We search for the share of Se replaced by S that brings the Debye temperature of CdSe (wurtzite) to 332.4 K, with a tolerance of 4.0 K. Each run uses Stillinger-Weber in LAMMPS 22 Jul 2025. Only the settings 0, 16.7, 50, 83.3 and 100 % are available for runs.

At 83.3 %, the first calculation yields 316.6 K. Since the value is too low and the direction is unknown, we try 16.7 %. This gives 265.9 K. Moving this way made things worse, so we turn to 100 %. This gives 331.9 K. The result lies within the tolerance, and the target of 332.4 K is met after three runs.